The aim is to find the biaxial strain in the (001) plane at which the strain normal to the plane of CoPtSiGe (Pm) comes to -0.67 %, within 0.10 %. Calculations with PBE in VASP are used for this. Runs can be carried out at the following settings only: -1.5, -0.75, +0.75 and +1.5 %.

The search begins at -1.5 %, with a result of 1.53 %. It is known that a crystal that is stretched in a plane usually gets thinner across it. With the current value too high, this points to +0.75 % as the next setting, which gives -0.73 %. With -0.73 % at +0.75 %, the target of -0.67 % is met after two runs. For exactly -0.67 %, interpolation between the runs gives a setting of about +0.690 %.